Here we search 10 sheets that contain selenium for a minimum direct gap of 0.58 eV. The tolerance is 0.04 eV. We calculate one candidate after the other with PBE+D3(BJ) in VASP 6.6.1.

First, the mean nearest-neighbour distance of every candidate. Earlier calculations give these values:

| candidate | form | mean nearest-neighbour distance (Å) |
|---|---|---|
| InBiTe2Se | turned 180°, Te over Se | 2.959 |
| As2Se2S | single layer | 2.443 |
| Sn5Se7S3 | 2 layers | 2.658 |
| Sb4Se5S | single layer | 2.689 |
| GaInTeSe | 4 layers | 2.643 |
| Mo2Se3S | single layer | 2.465 |
| Mo3SeS5 | single layer | 2.414 |
| Mo2SeS3 | 4 layers | 2.419 |
| W4Se3S5 | 2 layers | 2.439 |
| Ga2TeSe | turned 180°, Te over a hollow | 2.514 |

Earlier results for sheets that contain selenium show that those with a larger mean nearest-neighbour distance mostly have a smaller minimum direct gap. We use this to guide the choice.

First candidate: Sb4Se5S. Its minimum direct gap is 0.95 eV.

Too high. The next candidate should have a larger mean nearest-neighbour distance. We choose InBiTe2Se, whose mean nearest-neighbour distance is 2.959 Å, and get 0.57 eV.

So the search ends here, after two runs. This is the crystal we wanted.